**Adjusting share of Ta replaced by Nb to reach a set volume per atom for TaAsO5 (Pnma)**

At which share of Ta replaced by Nb does the volume per atom of TaAsO5 (Pnma) reach 16.304 Å³, within 0.010 Å³? This is answered with SevenNet-0+D3(BJ) calculations in SevenNet. Calculations can be carried out only at the following settings: 0, 25, 50, 75 and 100 %.

Starting at 0 %, the result is 16.074 Å³. Because the opening run used the extreme setting and fell short of the target, the remaining options all lie on one side of it. Next in line is 25 %, with a result of 16.128 Å³. Right direction, but not far enough yet. At 50 %, further along, the result is 16.183 Å³. Since the last step was too small, the next run goes further, to 75 %, and gives 16.243 Å³. The last step went the right way but not far enough, so the next run is at 100 %, further on. It gives 16.304 Å³. This meets the target of 16.304 Å³ within the tolerance, and no further runs are needed after five runs.